The uniaxial stress of Mg2TiGeO6 (R3) should come to 3.5 GPa, within 0.4 GPa. The question is which strain along [0001] under uniaxial stress achieves this, and MACE-MPA-0 calculations in MACE 0.3.16 settle it. Runs were possible at a fixed set of values, namely -1.6, -0.8, +0.8 and +1.6 %.

We start at -0.8 %. The result is -1.9 GPa. A known effect guides the next step: more stretching needs more tensile stress. The value so far is too low. So the search moves to +0.8 %. That run gives 1.8 GPa.

By a linear estimate, the target lies near +1.54 %. The next run uses the closest setting, +1.6 %. It returns 3.5 GPa. The value at +1.6 % is 3.5 GPa, close enough to 3.5 GPa. The whole search needed three runs.

For reference, the following table collects each run from the text in its original order.

| strain (%) | uniaxial stress (GPa) |
|---|---|
| -0.8 | -1.9 |
| 0.8 | 1.8 |
| 1.6 | 3.5 |